This entry determines the biaxial strain in the (001) plane at which the density of Al5GaAs3P3 (Cm) reaches 3.238 g/cm³, within 0.007 g/cm³, using PET-OMat-S calculations in UPET. Calculations are available only at the following settings: -1, 0, +1 and +2 %.

The search begins at +2 %, with a result of 3.191 g/cm³. The value so far is too low. Since stretching a crystal usually lowers its density, the next setting is 0 %, on the side this points to. It gives 3.261 g/cm³.

A straight line through the last two runs reaches the target at about +0.7 %. The nearest available setting is +1 %, which gives 3.225 g/cm³. Settings 0 % and +1 % sit next to each other, and their results enclose 3.238 g/cm³ without either falling within the tolerance. Closest is +1 %, giving 3.225 g/cm³. A linear estimate puts the target at about +0.6 %.